## Screening crystals that contain niobium by maximum zone-centre phonon frequency without LO shift

Among 9 crystals that contain niobium, we want one whose maximum zone-centre phonon frequency without LO shift is 709 cm⁻¹, within 20 cm⁻¹. The maximum zone-centre phonon frequency without LO shift is calculated for each candidate in turn, with PBEsol in GPAW.

Here is the known mean atomic mass for every candidate.

| candidate | structure | mean atomic mass (u) |
|---|---|---|
| YNbO4 | P2/c | 41 |
| NbRhIr2 | P4/mmm | 145 |
| TaNb3 | Fm-3m | 115 |
| NbAl5Co4 | P4/mmm | 46 |
| TiNb | CsCl type | 70 |
| NbSiC2 | R3m | 36 |
| TaNbP2 | Pmm2 | 84 |
| Mg2NbAlO6 | Fm-3m | 26 |
| NbAg3S4 | P-43m | 68 |

Earlier results for crystals that contain niobium show that a higher mean atomic mass mostly goes with a lower maximum zone-centre phonon frequency without LO shift. We use that to guide the choice. For the first candidate, NbAl5Co4, the maximum zone-centre phonon frequency without LO shift is 411 cm⁻¹. The result is below target, so a lower mean atomic mass is called for. Mg2NbAlO6 has 26 u and comes out at 940 cm⁻¹. The straight line through the two most recent results hits the target at about 35 u in mean atomic mass. Nearest remaining is NbSiC2, at 36 u, giving 706 cm⁻¹. That matches the target of 709 cm⁻¹, and the search ends with this crystal.